## Tuning the volume per atom of AlIn3P4 (Amm2) by strain along [010] under uniaxial stress

For AlIn3P4 (Amm2), we search for the strain along [010] under uniaxial stress that gives a volume per atom of 24.55 Å³ within 0.02 Å³. The runs use PET-MAD-S 1.6 in UPET. Calculations are available only at -2, -1, 0, +1 and +2 %.

A first run at 0 % yields 24.34 Å³.

So far the value is too low. The next setting is +2 %, chosen because stretching a crystal usually gives it more volume. It gives 24.55 Å³.

The result lies within the tolerance. The search ends after two runs.